This search looked among 12 crystals of three elements for one with a minimum direct gap of 5.9 eV, within 0.2 eV. Candidates were calculated one after another using PBE+D3 in SIESTA.

Values of the formation energy were available from earlier calculations for all candidates. They are collected in the table below.

```
candidate  structure  formation energy (eV/atom)
Ag3AsO3          R3c                     -0.5113
Zn4TeSe3       P-43m                     -0.5324
Cs2GeF6        Fm-3m                     -2.9340
AlGa4N5          I-4                     -0.8805
CdSO4         Pmn2_1                     -1.3369
Na2CO3          C2/m                     -1.8559
K4ZnP2          R-3m                     -0.4538
CaMgF4        Cmc2_1                     -3.8514
MgSnO2          P4mm                     -1.8556
Al5SbAs4          Cm                     -0.4179
SnPbP2           R3m                      0.0930
Bi2SO2          R-3m                     -0.7895
```

Among crystals of three elements, a higher formation energy mostly went with a smaller minimum direct gap in earlier results, and the search made use of this. The search began with Zn4TeSe3, whose minimum direct gap came out as 1.3 eV. Since the value was too low, Cs2GeF6 was calculated next, as its formation energy of -2.9340 eV/atom was lower. The result was 5.9 eV. The search ended here, since this crystal was the one being looked for.